The goal is to find the biaxial strain in the (001) plane that gives SiGeSn2 (Pmm2) a density of 5.31 g/cm³, within 0.01 g/cm³. Calculations with LDA in CP2K are used for this. The set of possible settings is -1.5, 0, +1.5 and +3 %, and no others can be run.

A first run is made at +1.5 %. It gives 5.22 g/cm³. So far the result is too low. Since stretching a crystal usually lowers its density, the next setting should be 0 %. The run with 0 % gives 5.31 g/cm³. This result is within the tolerance of the target. The search ends here.